### Strain along [0001] under uniaxial stress as a handle on the transverse strain of SiGeSn (P3m1)

What we want is the strain along [0001] under uniaxial stress at which SiGeSn (P3m1) has a transverse strain of -0.773 %, give or take 0.070 %. To find it, we run GFN1-xTB calculations in tblite. Here the choice is fixed in advance: a run is possible at -2.4, -1.2, +1.2 and +2.4 % and at no other setting.

We start at -1.2 % and get 0.379 %. Here is the reasoning. The value is too high, and a crystal that is stretched in one direction usually shrinks across it. Following that, we pick +1.2 % and get -0.370 %. A straight line through the last two runs hits the target at about +2.5 %. The nearest available setting is +2.4 %, and there we get -0.727 %. Here the result is inside the tolerance, and the search is done after three runs.